Finding the pressure at which ZrTi2Pb3O9 (Cmmm) reaches a target change in volume per atom

Target: a change in volume per atom of −1.23 % ± 0.20 % for ZrTi2Pb3O9 (Cmmm). Runs with r2SCAN in the unnamed plane-wave code vary the pressure until the target is met. Runs are possible only at 2, 4, 6 and 8 GPa.

At 4 GPa, the first result is −2.22 %. The value is too low. To learn which way it moves, we run at 8 GPa as well and obtain −4.17 %. A straight line through the last two results puts the target at roughly 2.0 GPa. At 2 GPa, the nearest setting available, the value is −1.15 %. With this result inside the tolerance, the search ends. It takes three runs in all.